### Finding the biaxial strain in its plane at which ZrS2 (single layer) reaches a given ionisation energy

Problem: find the biaxial strain in its plane for which the ionisation energy of ZrS2 (single layer) equals 6.93 eV within a tolerance of 0.01 eV. Calculations use HSE06@PBE in GPAW 26.7.0. The geometries used here come from an earlier relaxation with PBE. Consider only -2, -1, 0, +1 and +2 %, since runs at any other setting are not possible here.

At 0 %, the calculation yields 7.01 eV.

Since the value is too high and one run does not fix the direction, a second point is taken at -1 %. It gives 6.93 eV. This lies within the tolerance, and the search ends.